**Setting the density of ZnPb2S3 (P-3m1) by adjustment of pressure**

For ZnPb2S3 (P-3m1), the pressure is varied until the calculated density equals 6.944 g/cm³ within 0.010 g/cm³. All runs use PBE in VASP 6.6.1. Only the following settings can be evaluated: 0, 0.5, 1, 1.5 and 2 GPa.

A first calculation at 2 GPa yields 7.053 g/cm³.

With the result too high, the next setting is chosen on the side indicated by physics: pressure raises the density. The run at 1 GPa returns 6.948 g/cm³.

This is within the tolerance of the target, and the search ends.